Which of 12 crystals that contain magnesium has a minimum direct gap of 5.6 eV, within 0.1 eV? We answer this by calculating the minimum direct gap with G0W0@PBEsol in VASP, one candidate after the other. The relaxation of the structures was carried out with PBE, before the calculations reported here. For every candidate, the mean atomic mass is known beforehand and given below.

```
candidate,mean atomic mass (u)
MgH2 (Pbcn),8.8
Mg2SeS (P-4m2),39.9
Mg2HfGeO6 (R3),39.6
MgZn2CdO4 (Amm2),41.4
MgTiO3 (R-3),24.0
MgAl2C2 (P-3m1),20.5
MgTe (wurtzite),76.0
BaMg2P2 (P-3m1),49.6
BaMgSe2 (R-3m),79.9
MgZnTe2 (P-4m2),86.2
MgZn2SeS2 (P3m1),49.7
MgZnO2 (Cmmm),30.4
```

In earlier results for crystals that contain magnesium, the minimum direct gap has mostly been smaller where the mean atomic mass is higher, so the mean atomic mass serves as a guide for picking candidates. The first candidate is Mg2SeS, and its minimum direct gap comes out as 4.2 eV. The result is below the target. We move to a crystal with a lower mean atomic mass, MgAl2C2 at 20.5 u, and obtain 3.8 eV. The result for MgAl2C2 moved away from the target, against the rule of thumb, so the mean atomic mass is not all that counts. The search goes on. Since the value is too low, we pick MgH2, whose mean atomic mass is lower at 8.8 u. The calculation gives 5.6 eV. Since this matches 5.6 eV within the tolerance, the search ends with this crystal.